For AlBN2 (R3m), the question is which biaxial strain in the (0001) plane yields an effective hole mass of 0.864 mₑ within 0.007 mₑ. Calculations with MS2, carried out in VASP 6.6.1, provide the answer. No settings other than -1.5, 0, +1.5 and +3 % were considered in the runs.

A first calculation at 0 % gives a value of 0.808 mₑ. The value lies below the target. Since one run alone cannot show the direction, we try +3 % next and obtain 0.715 mₑ.

From a linear estimate based on the last two runs, the target should lie near −1.8 %. A run at the nearest available setting, −1.5 %, gives 0.863 mₑ. With the result now inside the tolerance, the search ends. It required three runs in all.